We have 16 films with (010) faces and want one whose ionisation energy is 5.01 eV, give or take 0.10 eV. The ionisation energy is calculated with PBEsol in Quantum ESPRESSO, one candidate at a time.

We already have the band gap for all candidates from earlier work, as follows.

| candidate | crystal structure | film | band gap (eV) |
|---|---|---|---|
| ZrSiN2F2(010) | Fdd2 | 4.9 Å | 2.6 |
| Si3Ge3SnC(010) | Cm | 3.8 Å | 0.6 |
| As2Te2S(010) | Cm | 3.9 Å | 1.2 |
| GaIn2AsP2(010) | Imm2 | 6.1 Å | 0.4 |
| GaAlN2(010) | Cm | 6.3 Å | 2.3 |
| GaCuSeS(010) | Cc | 3.8 Å | 2.1 |
| BaTiAg2Se4(010) | I222 | 11.2 Å | 0.7 |
| CsO(010) | Immm | 9.5 Å | 1.2 |
| Ga2AsN(010) | Cm | 5.3 Å | 1.2 |
| TaInO4(010) | P2/c | 11.6 Å | 3.1 |
| Li2NbSbO6(010) | Amm2 | 13.3 Å | 1.7 |
| Zn2CdHg3Te6(010) | Cm | 20.1 Å | 0.6 |
| AlGaInP3(010) | Cm | 7.9 Å | 1.3 |
| ScInN2(010) | C2/m | 6.5 Å | 0.3 |
| GaBSO2(010) | Ima2 | 9.0 Å | 1.1 |
| Si4GeSn(010) | Cm | 6.0 Å, H-capped | 1.4 |

Earlier results for films with (010) faces show that those with a larger band gap mostly have a higher ionisation energy. We use this to guide the choice.

The search opens with As2Te2S(010). Its ionisation energy is 5.37 eV.

To bring the value down to the target, we chose a crystal with a smaller band gap, namely BaTiAg2Se4(010) at 0.7 eV. The result is 5.48 eV.

With BaTiAg2Se4(010), the value went the wrong way. So the band gap is only part of the picture, and we continue. To bring the value down to the target, we chose a crystal with a smaller band gap, namely ScInN2(010) at 0.3 eV. The result is 4.40 eV.

To bring the value up to the target, we chose a crystal with a larger band gap, namely Si3Ge3SnC(010) at 0.6 eV. The result is 4.95 eV.

So this is the crystal we were looking for, and the search ends after four runs.